The task is to find the pressure at which AlPO4 (I-4) has a volume per atom of 14.2 Å³, within 0.5 Å³. I use PBEsol calculations in VASP 6.6.1 for it. Keep in mind that the setup allows 0, 4, 8 and 12 GPa and nothing else.

The first run, at 4 GPa, gives 13.2 Å³. So far the value comes out too low. I choose 0 GPa next because pressure lowers the volume per atom, and it gives 15.8 Å³. Although 14.2 Å³ falls between the results for the neighbouring settings 0 GPa and 4 GPa, neither of them comes within the tolerance, so the search ends without a match. Of the two, 4 GPa comes closest with 13.2 Å³, and interpolating linearly between them puts the target near 2.5 GPa.